Using GPAW 26.7.0 with MS2, the workflow calculates the minimum direct gap of 11 crystals that contain rubidium one by one until it finds a value of 3.4 eV, within 0.1 eV. Before these calculations, the crystal structures had been relaxed with a different method, PBEsol. Each candidate's mean atomic mass is already known and serves as a guide. The values are listed below.

| candidate | structure | mean atomic mass (u) |
|---|---|---|
| RbYS2 | R-3m | 59.6 |
| RbAlBr4 | P2_1/c | 72.0 |
| RbScO2 | R-3m | 40.6 |
| Rb2ClF | P4/mmm | 56.3 |
| RbInBr4 | P2_1/c | 86.7 |
| CsRbSiI5Br | Imm2 | 106.8 |
| Rb3Bi | Fm-3m | 116.3 |
| RbTlBr4 | P2_1/c | 101.6 |
| RbAu3Se2 | P-3m1 | 139.1 |
| Rb2GaAuF6 | Fm-3m | 55.2 |
| RbNaH2O2 | Pm | 23.7 |

In earlier results for crystals that contain rubidium, crystals whose mean atomic mass is higher mostly have a minimum direct gap that is smaller, which serves as a guide for the selection.

The first calculation, for RbTlBr4, yields 1.5 eV. This is too low, so the next candidate should have a lower mean atomic mass. The choice is RbYS2, whose mean atomic mass is 59.6 u, and it gives 3.4 eV. At 3.4 eV, the value for RbYS2 satisfies the target of 3.4 eV, so the search stops here after two runs.